The aim was to identify the biaxial strain in the (0001) plane at which LuAlGa2S6 (R3) has a minimum direct gap of 1.82 eV, within 0.03 eV. To this end, HSE06@PBE calculations were carried out with GPAW. Prior to these calculations, all structures were relaxed at the PBEsol level. The available settings are restricted to 0, +1.5, +3 and +4.5 %.

The first calculation, performed at 0 %, yielded 2.17 eV.

The first run sat at the edge of the available settings and exceeded the target. The search therefore moved inward to +3 %, where the result was 1.83 eV.

The deviation from the target of 1.82 eV is smaller than the tolerance, and the search was stopped at this point.